We look for the biaxial strain in the (010) plane that gives Cs3Rb2KBr3Cl3 (Cmm2) a density of 3.473 g/cm³, to within 0.007 g/cm³, using PBE in VASP. The setup allows runs at 0, +1.2, +2.4 and +3.6 % and at no other settings.

We start at 0 % and get 3.621 g/cm³. So far the value is too high, and stretching a crystal usually lowers its density. This points to +1.2 % as the next setting. It gives 3.571 g/cm³. From the last two runs a straight line gives roughly +3.6 %. We take +3.6 % as the nearest setting. Result: 3.477 g/cm³. The value is close enough to 3.473 g/cm³, so the search closes after three runs.